For AgCl (rock salt), the question is which thickness of a film with (001) faces brings the mean nearest-neighbour distance to 2.7417 Å within 0.0020 Å. Calculations with r2SCAN in VASP were used to find out. It should be said that runs could only be carried out at 5.4, 10.9, 16.3 and 21.8 Å, and no intermediate settings were considered.

I started at 5.4 Å, which gives 2.7104 Å.

The first run used the setting at one end of the available range, and the value it gave was too low. This meant that only the settings on one side of it were left to try, so the next run used 16.3 Å, which gave 2.7529 Å.

The target lies between the results at 5.4 Å and 16.3 Å, so the next run was at 10.9 Å, between the two. It gives 2.7423 Å.

With 2.7423 Å at 10.9 Å, the target is met, and three runs were needed altogether.